The aim is to find, among 13 crystals that contain tantalum, one whose density of states near the Fermi level is 0.25 states/eV per atom within 0.02 states/eV per atom. Candidates are done one at a time, with PBEsol in Quantum ESPRESSO.

The mean atomic mass of each candidate is already known:

| candidate | structure | mean atomic mass (u) |
|---|---|---|
| Ti2Ta3N5 | P-6m2 | 70.9 |
| TiTaNbAl5 | P4/mmm | 57.1 |
| TaVC | P3m1 | 81.3 |
| Ta2V2CrN5 | P3m1 | 58.6 |
| Ta2Nb2VC5 | R3m | 65.9 |
| TaC | P3m1 | 96.5 |
| Ta4V | Fmmm | 154.9 |
| TiTaSi2Ge2 | F222 | 71.7 |
| Ta3VC2N2 | P3m1 | 80.7 |
| Ta3VCN3 | P3m1 | 81.0 |
| TaVN2 | P4/mmm | 65.0 |
| TaCuS3 | Amm2 | 68.1 |
| Ta2NbCN2 | P-6m2 | 82.5 |

Earlier results for crystals that contain tantalum show that a higher mean atomic mass mostly goes with a higher density of states near the Fermi level. This guides the choice among the candidates.

The search starts with Ta3VCN3. The result is 0.42 states/eV per atom.

The result lies above the target. Next is Ta2Nb2VC5, with a lower mean atomic mass of 65.9 u. It gives 0.38 states/eV per atom.

Since this exceeds the target, the search moves to a lower mean atomic mass. Ta2V2CrN5 has 58.6 u and gives 0.24 states/eV per atom.

This is the crystal sought. The search took three runs.